Crystals of space group P4/mmm: search for a given bulk modulus

To find which of 9 crystals of space group P4/mmm reaches a bulk modulus of 60.76 GPa within 10.00 GPa, we ran PBEsol calculations in VASP, one candidate at a time.

The table below lists the mean nearest-neighbour distance of each candidate, taken from earlier calculations.

```
candidate  mean nearest-neighbour distance (Å)
HfMoC2                                    2.22
La2SbP                                    3.11
HfCrC2                                    2.15
HfWC2                                     2.22
YScAg2                                    3.02
Ga2InCu                                   2.87
KAgBr2                                    3.03
NaPb3                                     3.38
Y3Zn2Au                                   3.04
```

Among crystals of space group P4/mmm, a larger mean nearest-neighbour distance had mostly gone with a lower bulk modulus in earlier results, and we chose candidates accordingly.

We started with HfWC2, which gave 321.38 GPa. This was too high, so a crystal with a larger mean nearest-neighbour distance came next: La2SbP, whose mean nearest-neighbour distance is 3.11 Å. It gave 65.49 GPa. That matched the target of 60.76 GPa, and no further crystals were checked.